The search covers 11 crystals of space group P-4m2, looking for a maximum zone-centre phonon frequency without LO shift of 584.3 cm⁻¹ within 10.0 cm⁻¹. I calculated the maximum zone-centre phonon frequency without LO shift for one candidate at a time, with PET-OMAD-S in UPET. We already have the volume per atom of each candidate from previous calculations. They are:

| candidate | volume per atom (Å³) |
|---|---|
| BiAsO4 | 12.540 |
| Al3GaSb4 | 28.986 |
| NaAgHgTe2 | 29.680 |
| TaSi5Ge6 | 21.777 |
| Zn2SeS | 20.740 |
| In2SbN | 23.624 |
| Ga2SbP | 24.008 |
| ScZnInC2 | 15.089 |
| ScInN2 | 14.840 |
| Be4Te3Se | 20.759 |
| SiGe2C | 16.272 |

A helpful pattern from earlier work on crystals of space group P-4m2 is that those with a larger volume per atom mostly have a lower maximum zone-centre phonon frequency without LO shift. We can use that to decide which candidate to try.

1. Starting with Al3GaSb4, the calculated maximum zone-centre phonon frequency without LO shift is 336.6 cm⁻¹.
2. The result is below the target. I therefore moved to a crystal with a smaller volume per atom, namely Zn2SeS (20.740 Å³), which gives 284.4 cm⁻¹.
3. Against expectation, the result for Zn2SeS is further from the target. The volume per atom is evidently not the whole story, so the search continues. Since the value falls short, the next candidate is ScInN2, whose volume per atom of 14.840 Å³ is smaller. The result is 585.3 cm⁻¹.

This is close enough to the target of 584.3 cm⁻¹, so the search ends here, after three runs.